# Identifying, among crystals of three elements, a crystal of given mean nearest-neighbour distance

Which of 8 crystals of three elements has a mean nearest-neighbour distance of 2.23 Å, within 0.03 Å, is determined by calculating the mean nearest-neighbour distance of one candidate at a time with r2SCAN in VASP.

For each candidate, the mean atomic mass is known in advance. The values are as follows.

```json
[
  {"candidate": "PdMoSi (half-Heusler)", "mean atomic mass (u)": 76.82},
  {"candidate": "ZrNbN2 (R-3m)", "mean atomic mass (u)": 53.04},
  {"candidate": "Zr5ZnPb3 (P6_3/mcm)", "mean atomic mass (u)": 127.01},
  {"candidate": "MgZnO2 (P4/mmm)", "mean atomic mass (u)": 30.42},
  {"candidate": "ZnGeP2 (P-4m2)", "mean atomic mass (u)": 49.99},
  {"candidate": "ZnSnTe2 (P-3m1)", "mean atomic mass (u)": 109.82},
  {"candidate": "Nb2V3Mo (R-3m)", "mean atomic mass (u)": 72.43},
  {"candidate": "ZrTiAl6 (I4mm)", "mean atomic mass (u)": 37.62}
]
```

Earlier results for crystals of three elements show that those with a higher mean atomic mass mostly have a larger mean nearest-neighbour distance. This guides the choice of candidates.

Zr5ZnPb3 is calculated first. Its mean nearest-neighbour distance is 2.88 Å.

As the result lies above the target, ZrNbN2 is chosen next for its lower mean atomic mass of 53.04 u. It yields 2.24 Å.

The value is within the tolerance of the target, so this is the crystal that was looked for, and two runs were needed.